This memo reports a search for the biaxial strain in the (0001) plane at which Al2GeSnO6 (R3) has a minimum direct gap of 2.066 eV, to within 0.020 eV. All runs use PBEsol in VASP 6.6.1. Runs are available only at -1.2, 0, +1.2 and +2.4 %.

A first calculation at 0 % returns 1.907 eV.

The result falls short of the target, and a single run cannot tell which way to move. At +1.2 %, the second run gives 1.760 eV.

A straight line through the last two runs reaches the target at about -1.3 %. The nearest available setting is -1.2 %, which gives 2.060 eV.

The result meets the target (2.066 eV) within tolerance. Search complete.